Using the unnamed code with r2SCAN, we search for the biaxial strain in the (001) plane that brings the density of CoPt7 (Fm-3m) to 20.1 g/cm³ within 0.1 g/cm³. The accessible settings are restricted to -2, -1, 0, +1 and +2 %.

We begin at +2 % and obtain 19.5 g/cm³. Because stretching a crystal usually lowers its density, a value that is too low points to +1 %. It gives 19.6 g/cm³. The last step did not go far enough. The next run, at 0 %, gives 19.8 g/cm³. Continuing beyond the last setting to -2 % gives 20.1 g/cm³. The result lies within tolerance, so the search stops after four runs.

The table below lists every run in chronological order.

| strain (%) | density (g/cm³) |
|---|---|
| 2 | 19.5 |
| 1 | 19.6 |
| 0 | 19.8 |
| -2 | 20.1 |